The aim is to find the biaxial strain in the (010) plane at which GaInTe2 (I222) has a mean nearest-neighbour distance of 2.8815 Å, within 0.0008 Å. Method: PBEsol in SIESTA. The search is limited to -1, 0, +1 and +2 %, as runs at other settings are not possible.

The search starts at 0 %, with a result of 2.8866 Å.

The current value is too high. It is known that stretching a crystal usually moves its atoms apart. This points to −1 %, and the run there gives 2.8814 Å. The target is met at −1 %, with 2.8814 Å.